Among 8 films that contain tellurium, we look for an electron affinity of 3.117 eV within 0.040 eV. Candidates are run one after another, with PBEsol+D3 in SIESTA.

The table lists the band gap of each candidate from earlier calculations.

| candidate | crystal structure | film | band gap (eV) |
|---|---|---|---|
| CdTe(11-20) | wurtzite | 4.6 Å | 2.6 |
| Zn3Te2Se(11-20) | P3m1 | 4.3 Å | 2.7 |
| HgTe(10-10) | wurtzite | 12.0 Å | 0.9 |
| HgCdTe2(100) | Pmn2_1 | 4.6 Å | 2.3 |
| Zn2TeSe(10-10) | – | 7 Å, Se at the surface | 2.1 |
| ZnTe(10-10) | – | 7 Å, Te at the surface | 1.9 |
| ZnHg2Te3(010) | Imm2 | 13.8 Å | 0.9 |
| Hg5TeSe4(100) | I-4m2 | 4.4 Å | 1.3 |

Earlier results for films that contain tellurium show that a larger band gap mostly goes with a smaller electron affinity. This guides the choice.

We start with ZnTe(10-10), which gives 3.294 eV. Since the result is too high, the next candidate has a larger band gap: HgCdTe2(100), at 2.3 eV, giving 3.094 eV. That matches 3.117 eV. The search ends after two runs.